**Determination of the biaxial strain in the (110) plane that sets the density of Mg2SiSnAs4 (I-4)**

Calculations with PBEsol in GPAW determine which biaxial strain in the (110) plane brings the density of Mg2SiSnAs4 (I-4) to 4.04 g/cm³, within 0.01 g/cm³. The available settings are restricted to -3, -2, -1 and 0 %.

The first run, at -3 %, gives 4.18 g/cm³. -1 % is chosen next because the value so far is too high and stretching a crystal usually lowers its density. It gives 4.09 g/cm³.

The last two runs define a straight line that meets the target at about +0.1 %. At 0 %, the nearest setting available, the result is 4.04 g/cm³. The result matches 4.04 g/cm³ within the tolerance. The search ends here.